Tuning the volume per atom of YAl3O6 (R3) by share of Al replaced by Sc

Calculations with MACE-MPA-0+D3(BJ) in MACE were used to locate the share of Al replaced by Sc at which the volume per atom of YAl3O6 (R3) came to 12.4 Å³, within 0.1 Å³. Only the settings 0, 33.3, 66.7 and 100 % were available for the calculations.

The first run, at 66.7 %, gave 11.6 Å³. As the value lay below the target and its dependence on the setting was not yet known, a second point at 33.3 % was calculated. It gave 10.7 Å³.

A linear estimate based on the last two runs gave about 96 %, and the next calculation was made at the nearest setting, 100 %. It gave 12.4 Å³. The search concluded at 100 %, where the result of 12.4 Å³ met the target, after three runs.